**Searching crystals that contain selenium for a crystal with the wanted density**

The question is which of 15 crystals that contain selenium has a density of 8.05 g/cm³, within 0.08 g/cm³. I calculate the density with r2SCAN+rVV10 in VASP, one candidate at a time.

Here is the known mean atomic mass of every candidate.

```
candidate     structure  mean atomic mass (u)
Ge2Sb4Te5Se3        R3m                 107.7
GeBi2Te2Se2        R-3m                 129.1
Mo4Te5Se3            Cm                 104.9
Ni2Bi2Se3S3          R3                  86.8
GeSe2         CdI2 type                  76.9
Ti2TaSe6           C2/m                  83.4
RbOs2Se6          Fd-3m                 104.4
WMo3Se2S6          Imm2                  68.5
Cd2TeSe          P4/nmm                 107.8
TaTl3Se4          I-43m                 138.7
Mo4Te5Se2S           Cm                 101.0
HgPbSe2              Cm                 141.4
HfSe2         CdI2 type                 112.1
GeSeS             P-3m1                  61.2
Hf3SeS5            P3m1                  86.1
```

I let earlier results for crystals that contain selenium guide the choice. In those, the density is mostly higher where the mean atomic mass is higher. I start with Ni2Bi2Se3S3, which gives 6.59 g/cm³. Since the result lies below the target, I pick TaTl3Se4, whose mean atomic mass is higher at 138.7 u. It gives 7.52 g/cm³. The value is too low. Next is HgPbSe2, with a higher mean atomic mass of 141.4 u, and it gives 8.06 g/cm³. That is within the tolerance, so this is the crystal the search was for.